Finding the biaxial strain in the (001) plane that gives Si3N4 (I-43d) a wanted density

Question: what biaxial strain in the (001) plane gives Si3N4 (I-43d) a density of 3.342 g/cm³, within 0.005 g/cm³? Runs at several settings with PBEsol in SIESTA answer it. Possible runs are restricted to the settings 0, +1, +2 and +3 %.

Starting at +1 %, the value comes out as 3.405 g/cm³. The value so far is too high. Since stretching a crystal usually lowers its density, the next setting should lie on the side that corrects this, so the next run uses +3 %. It gives 3.342 g/cm³. The result falls within the tolerance. No further runs are needed.